Finding the biaxial strain in the (0001) plane that gives GeSiC2 (R3m) a wanted volume per atom

We look for the biaxial strain in the (0001) plane that brings the volume per atom of GeSiC2 (R3m) to 11.637 Å³, allowing a deviation of 0.030 Å³. The runs are PET-MAD-S 1.6 calculations carried out in UPET 0.3.1. Here the available settings are 0, +0.8, +1.6 and +2.4 %, and results exist for no others.

We begin at +2.4 % and obtain 11.970 Å³. As the value we have is too high, we use the fact that stretching a crystal usually gives it more volume to decide where to go next. This points to +0.8 %, for which the calculation gives 11.631 Å³. With this result inside the tolerance, the search is finished.